We look for a minimum direct gap of 1.04 eV, within 0.10 eV, among 11 crystals that contain lanthanum, calculating one candidate at a time with PBEsol in the unnamed plane-wave code. From earlier calculations we already know the formation energy for each candidate:

| candidate | formation energy (eV/atom) |
|---|---|
| La3Ti2N3O4 (I-4m2) | -2.5968 |
| Ca2LaNbO6 (Fm-3m) | -2.7777 |
| La2Se3 (P-3m1) | -1.9474 |
| LaNb2InO7 (I-4m2) | -2.6544 |
| La2MgGeO6 (R-3) | -2.9335 |
| LaLu3O6 (P3m1) | -3.4821 |
| LaY2ScO6 (P3m1) | -3.4844 |
| LaGaO3 (Imma) | -2.7703 |
| La3NbO7 (Pnma) | -3.3619 |
| LaScO3 (R-3c) | -3.5842 |
| LaAl2BO6 (R32) | -2.6556 |

Earlier results show a rule for crystals that contain lanthanum: if the formation energy is higher, the minimum direct gap is mostly smaller. The choice follows this rule.

First comes LaLu3O6: 3.99 eV. The result is above the target, so we move to a higher formation energy. The crystal La3Ti2N3O4, at -2.5968 eV/atom, gives 0.94 eV. That is close enough to the target of 1.04 eV, so this crystal is the answer.